Among crystals that contain hydrogen, a crystal with the right minimum direct gap

The task is to pick out, among 12 crystals that contain hydrogen, one with a minimum direct gap of 3.13 eV, within 0.10 eV. Each candidate is calculated in turn with LDA in GPAW. These calculations started from structures already relaxed with PBE+D3(BJ). The mean atomic mass of all candidates is already available and is shown below.

<table>
<tr><th>candidate</th><th>structure</th><th>mean atomic mass (u)</th></tr>
<tr><td>AgPH2O2</td><td>C2/m</td><td>28.8</td></tr>
<tr><td>K2CaH2I2</td><td>P4/mmm</td><td>53.4</td></tr>
<tr><td>LiH2N</td><td>P4_2/ncm</td><td>5.7</td></tr>
<tr><td>CaScH2N</td><td>P-6m2</td><td>20.2</td></tr>
<tr><td>MgZnH4O4</td><td>C2/m</td><td>15.8</td></tr>
<tr><td>LuCuH2F2</td><td>R3m</td><td>46.4</td></tr>
<tr><td>AlHO2</td><td>Cmc2_1</td><td>15.0</td></tr>
<tr><td>Li3AuH4O4</td><td>Cm</td><td>23.8</td></tr>
<tr><td>NaBH4O4</td><td>P2_1/c</td><td>10.2</td></tr>
<tr><td>TaNbH2O6</td><td>R3</td><td>37.2</td></tr>
<tr><td>ScHS2</td><td>Cmc2_1</td><td>27.5</td></tr>
<tr><td>Mg4H2O5</td><td>P-3m1</td><td>16.3</td></tr>
</table>

The choice is guided by a trend seen in earlier results for crystals that contain hydrogen: those with a higher mean atomic mass mostly have a smaller minimum direct gap. The first candidate is ScHS2, and its minimum direct gap comes out at 1.49 eV. Being too low, the result points towards a lower mean atomic mass, so AlHO2 is tried next. Its mean atomic mass is 15.0 u, and it yields 5.29 eV. Joining the last two results with a straight line points to a mean atomic mass of about 22.1 u. Among those still untried, Li3AuH4O4 (23.8 u) is nearest, and its result is 2.81 eV. On a linear estimate from the last two results, the target lies at a mean atomic mass near 22.7 u. CaScH2N, with 20.2 u, is the closest of the remaining crystals and gives 0.48 eV. Against expectation, CaScH2N takes the value away from the target. The mean atomic mass alone cannot decide the matter, and the search goes on. Since the value is below the target, the search moves to a crystal with a lower mean atomic mass, namely MgZnH4O4 (15.8 u), which gives 3.20 eV. The result sits close enough to the target to settle the matter, and the search ends with this crystal after five runs.